Finding a crystal with the required maximum zone-centre phonon frequency without LO shift among crystals of space group R-3m

The maximum zone-centre phonon frequency without LO shift is to be 303.6 cm⁻¹, within 20.0 cm⁻¹, for one of 11 crystals of space group R-3m. Candidates are calculated singly with PET-MAD-S 1.6+D3(BJ), using UPET 0.3.1. From earlier calculations, the bulk moduli of the candidates are as follows.

```
candidate   bulk modulus (GPa)
La2SeCl2F2               48.37
Sb2Se3                   37.96
B6Sb                    179.45
NaBiF4                   49.89
AgBiF4                   71.65
V3Al3N8                 226.57
PdPt3S8                  59.16
LiAsBr4                  36.91
ScInS2                   53.08
RbYF4                    58.38
ScInN2                  200.60
```

Earlier results for crystals of space group R-3m show that those with a higher bulk modulus mostly have a higher maximum zone-centre phonon frequency without LO shift. This guides the choice.

The first candidate is NaBiF4. Its maximum zone-centre phonon frequency without LO shift comes out at 434.7 cm⁻¹. Since the value exceeds the target, we choose a lower bulk modulus: Sb2Se3 (37.96 GPa), which gives 211.4 cm⁻¹. A straight line through the last two results puts the target at a bulk modulus of about 42.89 GPa. Of those left, La2SeCl2F2 is nearest (48.37 GPa) and gives 308.2 cm⁻¹. The result agrees with the target of 303.6 cm⁻¹ within the tolerance, so this is the crystal sought.